The aim is to find the share of W replaced by Nb at which the lattice parameter a of GaW3 (Pm-3n) reaches 5.031 Å, within 0.008 Å. This is determined by calculations with PBEsol in VASP. No settings other than 0, 16.7, 50, 83.3 and 100 % are accessible in the calculations.

At 0 %, the first calculation yielded 4.951 Å. A value that was too low was obtained with the first run, which used an extreme setting. Settings on one side only are left to be tried. 16.7 % was run next and yielded 4.974 Å. Joining the last two results by a straight line puts the target at roughly 58 %. At 50 %, the nearest available setting, the result was 5.030 Å. The target of 5.031 Å is thereby met within the tolerance, and the search was stopped.